For Mg2Si (antifluorite), the thickness of a film with (111) faces is varied until the calculated ionisation energy equals 3.40 eV within 0.01 eV. All runs use PBE in CP2K 2026.2. Structural relaxation was done separately, with PBEsol, before the properties were calculated. Calculations are available only at the settings 7.3, 11, 14.6 and 18.3 Å.

The initial run is made at 18.3 Å and gives 3.23 eV. The result of the first run, made at an end of the range, is too low. Only settings on one side are left, and 14.6 Å comes next, giving 3.26 eV. The value moved toward the target without reaching it. Continuing in the same direction, a run at 11 Å gives 3.31 eV. The last step went in the right direction but not far enough, so the next run is made further on, at 7.3 Å. It gives 3.40 eV. This meets the target of 3.40 eV within the tolerance, and the search concludes after four runs.

The complete sequence of runs is shown in the table that follows, from first to last.

```
thickness (Å)	ionisation energy (eV)
18.3	3.23
14.6	3.26
11	3.31
7.3	3.40
```